For SnTe (rock salt), the share of Te replaced by S is sought at which its mean nearest-neighbour distance comes to 3.080 Å, within 0.010 Å, by means of PET-OMat-S calculations performed with UPET. Calculations are available only at 0, 25, 50, 75 and 100 %, so the answer can be given only in terms of these settings.

A first calculation at 100 % gives a value of 2.924 Å. The opening run used a setting at the limit of the range, and its value turned out to be too low. This left only one side of the range open, so the search moved on to 75 %, where the value was 3.007 Å. A straight line through the last two runs reaches the target at about 53 %. The nearest available setting is 50 %, which gives 3.079 Å. With this value inside the tolerance, the search is complete, having taken three runs in total.

The table below summarises these runs, each listed in its place in the sequence of the work.

| share replaced (%) | mean nearest-neighbour distance (Å) |
|---|---|
| 100 | 2.924 |
| 75 | 3.007 |
| 50 | 3.079 |